We looked among 13 films with (110) faces for one whose electron affinity came to 2.809 eV, within 0.100 eV, calculating one candidate after another with HSE06@PBE in GPAW. The structures used here had first been relaxed with r2SCAN. Previous calculations supplied the starting point, namely the band gap of each candidate, listed here.

```json
[
  {"candidate": "AlAs(110)", "crystal structure": "zinc blende", "film": "10.1 Å", "band gap (eV)": 1.496},
  {"candidate": "Pb2TeSe(110)", "crystal structure": "P4mm", "film": "9.5 Å", "band gap (eV)": 1.036},
  {"candidate": "RbNaF2(110)", "crystal structure": "P4/mmm", "film": "7.9 Å", "band gap (eV)": 6.330},
  {"candidate": "GeSnSe2(110)", "crystal structure": "Cmc2_1", "film": "4.2 Å", "band gap (eV)": 1.769},
  {"candidate": "Cs2PtBr6(110)", "crystal structure": "Fm-3m", "film": "7.5 Å", "band gap (eV)": 2.731},
  {"candidate": "CdSnP2(110)", "crystal structure": "I-42d", "film": "4.2 Å", "band gap (eV)": 2.030},
  {"candidate": "Ag4WO4(110)", "crystal structure": "I4/mmm", "film": "9.9 Å", "band gap (eV)": 1.131},
  {"candidate": "Ba2MgSO6(110)", "crystal structure": "Fm-3m", "film": "5.5 Å", "band gap (eV)": 3.147},
  {"candidate": "AlSb(110)", "crystal structure": "–", "film": "9 Å, Sb at the surface", "band gap (eV)": 1.376},
  {"candidate": "PbSe(110)", "crystal structure": "rock salt", "film": "8.6 Å", "band gap (eV)": 1.680},
  {"candidate": "CsKF2(110)", "crystal structure": "P4/mmm", "film": "5.7 Å", "band gap (eV)": 6.125},
  {"candidate": "Cs2IBr(110)", "crystal structure": "P4/mmm", "film": "9.3 Å", "band gap (eV)": 4.501},
  {"candidate": "Si3Ge(110)", "crystal structure": "Cmcm", "film": "6.3 Å, H-capped", "band gap (eV)": 2.014}
]
```

Earlier results for films with (110) faces showed that those with a larger band gap mostly had a smaller electron affinity, and this guided the choice.

1. The first candidate was GeSnSe2(110), with an electron affinity of 3.977 eV.
2. Too high, and the search moved to a larger band gap, choosing Ba2MgSO6(110) (3.147 eV), which gave 2.771 eV.

This was the crystal in question, since its value lay within the tolerance of the target.